Finding the thickness of a film with (100) faces that gives InTlS2 (I4/mcm) the wanted minimum direct gap

Using r2SCAN+rVV10 in the unnamed plane-wave code, I search for the thickness of a film with (100) faces at which the minimum direct gap of InTlS2 (I4/mcm) equals 1.307 eV, within 0.020 eV. I can only run the calculation at the following settings: 3.9, 7.7, 11.6 and 15.5 Å.

A run at 3.9 Å comes first, and it yields 1.821 eV. At the extreme setting I started from, the result was too high. With just one direction left open, 7.7 Å is next, and it gives 1.695 eV.

Going in the same direction, I try 15.5 Å next, since the last step did not go far enough. It gives 1.311 eV. That meets the tolerance, and the search is complete.